## Screening films that contain tin by minimum direct gap

This part looks for a crystal among 12 films that contain tin whose minimum direct gap is 1.0 eV, with a tolerance of 0.1 eV. Candidates are calculated one after the other with PBE, using VASP. The table below lists the mean nearest-neighbour distance of each candidate, taken from earlier calculations.

```
candidate          crystal structure    film  mean nearest-neighbour distance (Å)
ZnSnO3(100)                     C2/m  10.4 Å                                2.009
Si5SnC6(10-10)                  P31m   9.5 Å                                1.860
HfSnO4(100)                     C2/m  15.8 Å                                2.064
MgSnO2(100)                   P4/nmm   6.2 Å                                2.022
SnSiO4(001)                     P2_1   9.4 Å                                1.702
ZnAg2SnO4(010)                  C2/m   6.4 Å                                2.034
ZnSnSb2(110)                   I-42d   4.5 Å                                2.700
SnPbTeS(11-20)                   R3m   8.8 Å                                2.768
SnO2(001)                       Pa-3   7.8 Å                                2.038
GeSn2Te2Se(11-20)               P3m1   4.3 Å                                2.791
TiSnPb2O6(010)                  Amm2   8.0 Å                                2.023
Na4SnS4(001)                 P-42_1c   7.0 Å                                2.593
```

Among films that contain tin, the minimum direct gap has mostly been found to decrease as the mean nearest-neighbour distance becomes larger in earlier results, so this helped decide which candidate to try next.

The first calculation is for ZnSnO3(100) and gives 1.6 eV. Since the result is above the target, a crystal with a larger mean nearest-neighbour distance is chosen next. This is Na4SnS4(001), whose mean nearest-neighbour distance is 2.593 Å, and it gives 2.1 eV. Here the rule of thumb fails, because the result for Na4SnS4(001) moved away from the target. The mean nearest-neighbour distance alone does not decide the outcome, so the search continues. Since the result is above the target, a crystal with a larger mean nearest-neighbour distance is chosen next. This is GeSn2Te2Se(11-20), whose mean nearest-neighbour distance is 2.791 Å, and it gives 1.0 eV. This is within the tolerance of the target, so this crystal is the one that was looked for.